Target mean nearest-neighbour distance of HfSiO4 (I4_1/amd) and the corresponding biaxial strain in the (001) plane

The question is at which biaxial strain in the (001) plane the mean nearest-neighbour distance of HfSiO4 (I4_1/amd) comes to 1.7061 Å, within 0.0020 Å. It was answered by calculations with r2SCAN using the unnamed code. Runs are restricted to the settings -3, -1.5, 0, +1.5 and +3 %.

The first run, at +1.5 %, gave 1.7154 Å.

The result up to this point was too high. This, together with the fact that stretching a crystal usually moves its atoms apart, led to -1.5 % being calculated next, and 1.6950 Å was obtained.

A straight line through the last two runs reaches the target at about +0.1 %. The nearest available setting, 0 %, gave 1.7052 Å.

This result is within the tolerance, so the search was concluded.